Which biaxial strain in the (010) plane brings the band gap of SiGeP2O (P2_1) to a set value?

You vary the biaxial strain in the (010) plane for SiGeP2O (P2_1) until its band gap comes to 1.59 eV within 0.01 eV. The calculations run in GPAW 26.7.0 with r2SCAN. For this task, you pick your runs from 0, +0.5, +1 and +1.5 % and from nothing else.

The search begins at 0 %, which gives 1.50 eV. Since the first run sits at an end of the available range and falls short of the target, the search continues on the one side that is left. The next run uses +0.5 % and gives 1.54 eV.

A straight line through the two latest points meets the target at roughly +1.12 %. At +1 %, the nearest setting, the result is 1.59 eV. The value is within the tolerance, and the search ends after three runs.